The aim is to find, among 15 crystals that contain gallium, one with a minimum direct gap of 1.53 eV, give or take 0.10 eV. Candidates are calculated one by one with r2SCAN in GPAW. Structure relaxation was done separately, with PBEsol, ahead of the calculations reported here. Each candidate's mean atomic mass is already available. Here they are.

| candidate | structure | mean atomic mass (u) |
|---|---|---|
| Al2GaSb3 | Cc | 81.49 |
| YAlGa2As4 | Pm | 69.38 |
| AlGa7N8 | P3m1 | 39.19 |
| Ga4SbAs3 | P-43m | 78.18 |
| GaIn3N4 | P3m1 | 58.78 |
| Al2Ga3InSb6 | P3m1 | 92.38 |
| GaInCu2Se4 | I-4 | 78.44 |
| GaInO3 | R3c | 46.51 |
| Al5GaP6 | P3m1 | 32.54 |
| ScGaIn2N4 | P-42m | 50.04 |
| GaAlN2 | R3m | 31.18 |
| Ga2In3N5 | C2/m | 55.39 |
| Ga5InP6 | R3 | 54.11 |
| LuGaAsP | Pmm2 | 87.65 |
| Ga4SbAs3 | Amm2 | 78.18 |

The choice is guided by a trend seen earlier for crystals that contain gallium: those with a higher mean atomic mass tend to have a smaller minimum direct gap.

1. For the first candidate, Ga4SbAs3 (P-43m), the calculated minimum direct gap is 0.48 eV.
2. Since the value falls short, we turn to Ga2In3N5, with a lower mean atomic mass of 55.39 u. The result is 1.49 eV.

That matches 1.53 eV closely enough, so this crystal is the one.